At which strain along [110] under uniaxial stress does the mean nearest-neighbour distance of TiN (rock salt) come to 2.085 Å, within 0.001 Å? Calculations with GFN1-xTB in tblite 0.8.0 are used to answer this. Calculations are available only at the following settings: -3.6, -2.4, -1.2 and 0 %.

A first calculation at 0 % gives 2.093 Å.

Because stretching a crystal usually moves its atoms apart, a value that is too high points the search towards −1.2 %, where the result is 2.085 Å. This value is acceptable, being within the tolerance, and the search concludes with two runs in all.